The target for WMoTe4 (Cm) is a minimum direct gap of 1.162 eV, within 0.009 eV. The setting to find is the number of layers, and r2SCAN+rVV10 calculations in the unnamed code are used for it. The structures come from an earlier relaxation with r2SCAN+D3(BJ). The available settings are 1, 2, 3 and 4 layers, and no others.

A first run at 3 layers comes out at 1.043 eV. That is too low. One run alone does not tell which way to go, so the next is at 2 layers. It gives 1.103 eV. Closer, but not there yet. We continue to 1 layer and get 1.165 eV. That matches 1.162 eV within the tolerance, so no more runs are needed.